Which of 8 crystals of space group P-3m1 has a Young's modulus of 49.31 GPa, within 3.00 GPa? We calculate the Young's modulus with MACE-MPA-0+D3(BJ) in MACE, one candidate after another.

Earlier calculations give the formation energy of each candidate, as the following table lists.

| candidate | formation energy (eV/atom) |
|---|---|
| Bi4Sb2Se3 | -0.196 |
| Ga2TeSe | -0.439 |
| Bi4P2Se3 | -0.194 |
| ScGa2InO6 | -2.434 |
| Bi4As2Se3 | -0.228 |
| LaIn2SbO6 | -2.103 |
| ZrHf4Se10 | -1.373 |
| SiSn4Se10 | -0.374 |

Earlier results establish a rule that holds for crystals of space group P-3m1: as the formation energy rises, the Young's modulus mostly falls. This rule steers the search.

1. We begin with ZrHf4Se10, which gives 59.58 GPa.
2. We continue with Ga2TeSe, whose formation energy is higher at -0.439 eV/atom, because the last result is too high. This yields 47.97 GPa.

With this value within the tolerance, the search has found its crystal after two runs.